I tried to identify which of 12 crystals of space group Cm has a longitudinal speed of sound matching 6.27 km/s within 0.10 km/s. For this I ran PET-OMat-S calculations in UPET 0.3.1, one candidate at a time. The following table shows the volume per atom of the candidates, as known from earlier calculations.

\begin{tabular}{lr}
\hline
candidate & volume per atom (Å³) \\
\hline
ScAl2GaInN5 & 12.6 \\
W2P3N & 14.7 \\
ZrHfSi3Ge & 17.0 \\
Si7Ge4Sn3 & 24.3 \\
AlIn6Sb2As5 & 30.5 \\
GeSn3C2 & 20.2 \\
Al4Ga4As3P5 & 21.9 \\
Ge5SnTe4Se2 & 27.8 \\
BiAsSe4 & 27.5 \\
Ta5NbC2N4 & 11.8 \\
Au4As5P & 22.6 \\
Ni3CuSn2Bi & 17.5 \\
\hline
\end{tabular}

Earlier results for crystals of space group Cm show that those with a larger volume per atom mostly have a lower longitudinal speed of sound. I used this to guide my choice.

1. The search started with Au4As5P, whose longitudinal speed of sound turned out to be 3.22 km/s.
2. Since the result was below the target, I moved to a smaller volume per atom and tried ScAl2GaInN5 (12.6 Å³), which gave 7.42 km/s.
3. The straight line through the two most recent results meets the target at a volume per atom of about 15.3 Å³. The nearest candidate still left was W2P3N (14.7 Å³), which gave 5.67 km/s.

In the end, the search gave no crystal in the range I needed. My results and the search rule placed the wanted volume per atom between 12.6 Å³ and 14.7 Å³, and none of the candidates still open to me has a value there. The nearest result I obtained belongs to W2P3N, with 5.67 km/s.